Which of 10 crystals that contain sodium has a mean nearest-neighbour distance of 3.0294 Å, within 0.0500 Å? To answer this, the mean nearest-neighbour distance of one candidate after another is calculated with PBEsol in VASP 6.6.1. Each candidate's mean atomic mass, which is already available, is given in the table below.

| candidate | mean atomic mass (u) |
|---|---|
| NaN3 (I4/mcm) | 16 |
| CsNaMgSe2 (P-4m2) | 68 |
| Na2ScAgF6 (Fm-3m) | 31 |
| NaNbS2 (P6_3/mmc) | 45 |
| Na3InSe2 (Pmmm) | 57 |
| NaAuH2O2 (Pm) | 42 |
| NaBrO3 (R3m) | 30 |
| NaAgF3 (cubic perovskite) | 38 |
| NaCdSb (P4/nmm) | 86 |
| NaIO3 (P6_3) | 40 |

Previous work on crystals that contain sodium indicates that a higher mean atomic mass usually accompanies a larger mean nearest-neighbour distance. This relation helps decide which candidate to try next.

1. The first calculation, for NaAuH2O2, yields a mean nearest-neighbour distance of 1.4458 Å.
2. As the result falls short of the target, we turn to a crystal with a higher mean atomic mass, namely NaCdSb (86 u), which yields 3.0179 Å.

This crystal meets the requirement, and the search is complete after two runs.